Target: an ionisation energy of 7.162 eV, within 0.100 eV, among 14 films with (010) faces. Candidates are calculated one at a time with PBEsol in the unnamed code. Previously calculated mean nearest-neighbour distances of the candidates are as follows.

| candidate | crystal structure | film | mean nearest-neighbour distance (Å) |
|---|---|---|---|
| ZrGeO4(010) | Cmmm | 16.7 Å | 1.9357 |
| Sc3AlN4(010) | C2/m | 7.7 Å | 2.0343 |
| ZrTiPb2O6(010) | Amm2 | 4.0 Å | 1.9788 |
| Pb5Te2Se2S(010) | R3m | 8.8 Å | 2.8567 |
| Al2SiGeO7(010) | Cm | 11.8 Å | 1.7144 |
| Mg5Se2S3(010) | Cm | 4.1 Å | 2.3883 |
| Pb3Se2S(010) | Immm | 6.0 Å | 2.7546 |
| Bi2Se3(010) | Pnma | 8.2 Å | 2.7090 |
| Al4GaAs5(010) | Cm | 8.0 Å | 2.4342 |
| AlGa3PN3(010) | Cm | 6.7 Å | 1.9209 |
| SrCaZn4P4(010) | C2/m | 4.0 Å | 2.4446 |
| RuTeSe(010) | Pmn2_1 | 18.5 Å | 2.4780 |
| SiO2(010) | Pna2_1 | 7.0 Å | 1.5833 |
| HfTiO4(010) | Pc | 9.9 Å | 1.8789 |

Earlier results for films with (010) faces show that those with a larger mean nearest-neighbour distance mostly have a lower ionisation energy. This guides the choice of candidates.

Mg5Se2S3(010) is calculated first: 6.611 eV. Below target. Sc3AlN4(010), whose mean nearest-neighbour distance is smaller at 2.0343 Å, gives 3.493 eV. Against the rule of thumb, Sc3AlN4(010) lies further from the target. So mean nearest-neighbour distance does not decide alone. The search goes on. Since the value was too low, the next candidate needed a smaller mean nearest-neighbour distance. SiO2(010), at 1.5833 Å, was run and gave 7.984 eV. Linear estimate: target at mean nearest-neighbour distance ≈ 1.6658 Å. The closest remaining candidate, Al2SiGeO7(010) at 1.7144 Å, gives 7.135 eV. This crystal matches the target of 7.162 eV. The search ends after four runs.